### Screening selenium-doped crystals for a target change in volume per atom

Calculations with PBEsol in VASP were made, one candidate at a time, to find which of 15 selenium-doped crystals reached a change in volume per atom of -1.20 %, within 0.30 %.

For each candidate, the distance to the site's neighbours from earlier calculations is collected in the table below.

```
candidate	crystal structure	defect	mean distance to neighbours (Å)
SrSiO3	P-1	Se-doped, cell of 30 atoms	2.159
Sn3N4	P6_3/m	Se-doped, cell of 28 atoms	2.596
AgI	I4/mmm	Se-doped, −0.8% biaxial strain in the (001) plane, cell of 32 atoms	2.729
CaCuSb	P6_3/mmc	Se-doped, cell of 24 atoms	2.499
Ga3AlN4	P3m1	Se-doped, cell of 32 atoms	2.333
BeSiAs2	I-42d	Se-doped, cell of 32 atoms	2.372
LiCrPBr	P3m1	Se-doped, cell of 36 atoms	2.623
CuBC4N4	P-43m	Se-doped, cell of 40 atoms	1.689
AlInSbN	R3m	Se-doped, cell of 28 atoms	2.573
Cu3AsS4	P-43m	Se-doped, cell of 32 atoms	2.388
Al3Ga4BAs4N4	P3m1	Se-doped, cell of 32 atoms	2.404
Ti2CN	P4/mmm	Se-doped, cell of 32 atoms	2.343
LiMgP	half-Heusler	Se-doped, cell of 48 atoms	2.720
AlGa4N5	I-4	Se-doped, cell of 30 atoms	2.356
Si2GeN4	Pm	Se-doped, cell of 28 atoms	2.284
```

For selenium-doped crystals, a larger distance to the site's neighbours had mostly coincided with a smaller change in volume per atom in earlier results, so candidates were selected with this in mind.

1. The first candidate was Se-doped AlInSbN, whose change in volume per atom came out as -0.87 %.
2. To bring the value down, the search moved to a larger distance to the site's neighbours: Se-doped Sn3N4, with 2.596 Å, gave 5.04 %.
3. For Se-doped Sn3N4 the result went the wrong way, which showed that the distance to the site's neighbours alone did not determine the outcome. The search was nevertheless continued. As the result lay above the target, Se-doped AgI was taken next for its larger distance to the site's neighbours of 2.729 Å, and it gave -1.12 %.

This was the crystal that had been sought, and the search ended there.